## Screening of crystals of space group Cm by minimum direct gap

Among 10 crystals of space group Cm, a crystal with a minimum direct gap of 0.40 eV, to within 0.09 eV, was sought. Candidates were calculated one after another with HSE06, using VASP. The atomic positions and cell shapes were taken from an earlier relaxation with PBE+D3(BJ). For all candidates, the mean atomic mass was available beforehand. The values are listed below.

| candidate | mean atomic mass (u) |
|---|---|
| BiSb3Te3Se3 | 119.4 |
| Sc2BiSbTe2Se4 | 99.2 |
| AlAgBr2Cl2 | 60.9 |
| Sn2SeS3 | 68.8 |
| VInN2Cl2 | 44.1 |
| ScBi2SbTe6 | 135.0 |
| AlCuBr2Cl2 | 53.5 |
| MoTeSe | 100.8 |
| AlAuBr2Cl2 | 75.8 |
| W2MoSe3S3 | 88.5 |

For crystals of space group Cm, previous results indicated that the mean atomic mass and the minimum direct gap mostly moved in opposite directions, those with a higher mean atomic mass having a smaller minimum direct gap. This informed the selection. Starting with Sn2SeS3, the calculation gave 1.59 eV. Being too high, the result led to the choice of MoTeSe, a crystal with a higher mean atomic mass of 100.8 u, which yielded 1.39 eV. As the value exceeded the target, the next candidate was BiSb3Te3Se3, whose mean atomic mass was higher at 119.4 u. The result was 0.36 eV. The crystal was therefore the one sought, and the search concluded.